# Finding a target maximum zone-centre vibration frequency for Mg3Zn5S8 (Pm) by varying the share of Zn replaced by Cd

Using PET-OMAD-S+D3(BJ) in UPET, we calculate the maximum zone-centre vibration frequency of Mg3Zn5S8 (Pm) at several settings of the share of Zn replaced by Cd, looking for the one that gives 405 cm⁻¹ within 1 cm⁻¹. Runs are available at 20, 60, 80 and 100 % and at no other settings.

The first run, at 60 %, gives 394 cm⁻¹. We are below the target, so we need a second point to see the trend. At 80 % we get 389 cm⁻¹. Drawing a straight line through the last two results, we expect the target near 16 %. We run at 20 %, the closest setting we can use, and get 405 cm⁻¹. This is within the tolerance of the target, so the search ends here after three runs.

Below is the full list of runs from the steps above, kept in the order in which they were made.

```
share replaced (%)  max. vibration at Γ (cm⁻¹)
60                                         394
80                                         389
20                                         405
```